Finding the shear strain between [001] and [110] that gives KTaO3 (cubic perovskite) a desired minimum direct gap

Calculations with LDA in Quantum ESPRESSO are used to determine the shear strain between [001] and [110] at which KTaO3 (cubic perovskite) reaches a minimum direct gap of 2.634 eV, allowing a deviation of 0.010 eV. The calculations start from crystal structures that had already been relaxed with r2SCAN. Calculations are available only at 0, +1.8, +3.6 and +5.4 %, so the answer can be given only in terms of these settings.

The search begins at 0 %, where the calculation yields 2.700 eV.

The opening run used a setting at the limit of the range, and its value turned out to be too high. This left only one side of the range open, so the search moved on to +1.8 %, where the value was 2.634 eV.

The result is thus within the tolerance, which concludes the search after two runs.